**Crystals that contain aluminium: selection by band gap**

Target: a band gap of 0.78 eV, within 0.05 eV, among 12 crystals that contain aluminium. Each candidate is calculated separately with PBE+D4 in CP2K. Earlier calculations give the following values of the formation energy for the candidates.

| candidate | structure | formation energy (eV/atom) |
|---|---|---|
| Al3Ga3SbN5 | Cm | -0.5679 |
| NaCaAlAs2 | Pmmm | -0.0435 |
| CaAlAgAs2 | Pmmm | -0.0465 |
| Al3Ga2InP6 | Cm | -0.4612 |
| KLaAl2As2 | Pm | -0.3995 |
| AlGa3Bi2As2 | Cm | -0.0647 |
| Al2SbAs | P3m1 | -0.2205 |
| Al2AsP | P-4m2 | -0.5104 |
| Al3SbAsP | Cm | -0.3426 |
| Al3Ga2InAs6 | Cm | -0.3273 |
| Al2CuAg | Pmm2 | -0.0486 |
| AlGaSbP | R3m | -0.2243 |

In earlier results for crystals that contain aluminium, formation energy and band gap mostly move in opposite directions, with a higher formation energy corresponding to a smaller band gap. Candidates are chosen accordingly.

1. First, Al3Ga2InP6 is calculated, giving 1.47 eV.
2. The value is above the target. The next candidate, Al2SbAs, has a higher formation energy (-0.2205 eV/atom) and gives 0.34 eV.
3. By a linear estimate, the target corresponds to a formation energy of roughly -0.3142 eV/atom. Of those left, Al3Ga2InAs6, at -0.3273 eV/atom, is the closest and yields 0.76 eV.

Al3Ga2InAs6 gives 0.76 eV and so meets the target.